The question is which of 10 crystals that contain fluorine has a Fermi velocity of 1.628 ×10⁵ m/s, within 0.100 ×10⁵ m/s. The Fermi velocity is calculated for one candidate at a time with r2SCAN in VASP. The table below gives the known mean atomic mass of every candidate.

```
candidate  structure  mean atomic mass (u)
NbTeF2        P4/mmm                 64.63
NaHgF2          R-3m                 65.39
CuF           I4/mmm                 41.27
AgF        rock salt                 63.43
VO2F          P4/mmm                 25.48
HfF2          I4/mmm                 72.16
CuPbPF        P4/mmm                 80.18
Cd2NF          P-3m1                 64.46
SnSF2         P4/mmm                 47.19
ZrF2          I4/mmm                 43.07
```

Earlier results for crystals that contain fluorine show that those with a higher mean atomic mass mostly have a higher Fermi velocity. This guides the choice of candidates.

1. For NbTeF2, the first candidate, the result is 4.492 ×10⁵ m/s.
2. Because the result lies above the target, the choice falls on a crystal with a lower mean atomic mass, namely SnSF2 (47.19 u). The calculated value is 1.566 ×10⁵ m/s.

This crystal is therefore the one sought, and the search ends here.